At which strain along [110] under uniaxial stress does the onset of strong absorption of Ba2SnO4 (I4/mmm) reach 4.64 eV, within 0.01 eV? Calculations with r2SCAN in VASP answer this. Settings other than -1, 0, +1 and +2 % are not available.

A first run at 0 % yields 4.61 eV. Too low. One run gives no direction, so a second is made at +1 %: 4.57 eV. A straight line through the last two runs reaches the target at about -0.7 %. The nearest available setting, -1 %, gives 4.64 eV. The target 4.64 eV is met within the tolerance, which ends the search after three runs.